Screening crystals that contain zinc for a target minimum direct gap

Which of 8 crystals that contain zinc has a minimum direct gap of 0.264 eV, within 0.050 eV? The minimum direct gap is calculated for one candidate at a time, with PBEsol in VASP 6.6.1.

The mean atomic mass is known for all candidates. It is listed below.

| candidate | mean atomic mass (u) |
|---|---|
| Zn3CdHg2Te6 (Cm) | 123 |
| Zn3BeSeS3 (R3m) | 48 |
| Zn3PbTe2Se2 (Pm) | 102 |
| Mg5Zn2O7 (Immm) | 26 |
| Zn3In2O6 (R3m) | 47 |
| ZnPbS2 (P6_3mc) | 84 |
| Mg2ZnTe3 (I-4m2) | 83 |
| Zn3Pb3Se5S (P3m1) | 104 |

We choose candidates using a trend in earlier results for crystals that contain zinc. In these, the minimum direct gap is mostly smaller when the mean atomic mass is higher.

First, Zn3Pb3Se5S is calculated. The result is 0.744 eV. The value exceeds the target. Zn3CdHg2Te6, whose mean atomic mass is higher at 123 u, is calculated next. It gives 0.261 eV. This crystal meets the target. The search took two runs.